### Finding the biaxial strain in the (001) plane that gives MgZnW2O8 (P2) the strain normal to the plane we want

At which biaxial strain in the (001) plane does MgZnW2O8 (P2) reach a strain normal to the plane of -1.11 %, within 0.10 %? We answer that by running PBE calculations in VASP 6.6.1. The runs are limited to -2, -1, +1 and +2 %, with nothing in between.

We start at +1 % and get -0.72 %. So far the result is too high. The physics helps here: a crystal that is stretched in a plane usually gets thinner across it. Following that, we pick +2 %, which comes out at -1.39 %. We end up between +1 % and +2 %, two adjacent settings whose results straddle -1.11 %. Neither is close enough. If we pick the nearer, that's +2 % at -1.39 %, and a straight line between the two results crosses the target at around +1.6 %.